Which of 12 aluminium-doped crystals has a maximum gap near the Fermi level of 1.92 eV, within 0.09 eV? We calculate the maximum gap near the Fermi level with r2SCAN in the unnamed code, one candidate after another.

The following table shows the distance to the site's neighbours of each candidate, taken from earlier calculations.

```
candidate    crystal structure                      defect  mean distance to neighbours (Å)
Zn2SeS                    P3m1  Al-doped, cell of 32 atoms                            2.349
HfSiC2                    P3m1  Al-doped, cell of 32 atoms                            2.057
LiGe2N3                 Cmc2_1  Al-doped, cell of 36 atoms                            1.863
ZnCd4Te4Se               I-4m2  Al-doped, cell of 50 atoms                            2.657
CO2                     P3_121  Al-doped, cell of 54 atoms                            1.692
ZrTi2Pb3O9                Cmm2  Al-doped, cell of 30 atoms                            1.796
MgZn2Hg2Te5              I-4m2  Al-doped, cell of 50 atoms                            2.661
Cd4Te3Se                    Pm  Al-doped, cell of 32 atoms                            2.581
MgPbTeSe                   R3m  Al-doped, cell of 28 atoms                            2.967
Y2CN2O2               P6_3/mmc  Al-doped, cell of 42 atoms                            1.695
CdCu2GeSe4               I-42m  Al-doped, cell of 32 atoms                            2.396
SnPbTeS                    R3m  Al-doped, cell of 28 atoms                            2.389
```

Earlier results for aluminium-doped crystals show that those with a larger distance to the site's neighbours mostly have a smaller maximum gap near the Fermi level. This guides the choice of candidates.

Our first calculation, for Al-doped Cd4Te3Se, gives a maximum gap near the Fermi level of 0.84 eV.

Since the result is too low, the next candidate has a smaller distance to the site's neighbours. We choose Al-doped Zn2SeS (2.349 Å) and obtain 1.93 eV.

The value lies within the tolerance, so this is the crystal in question and no further candidates need checking.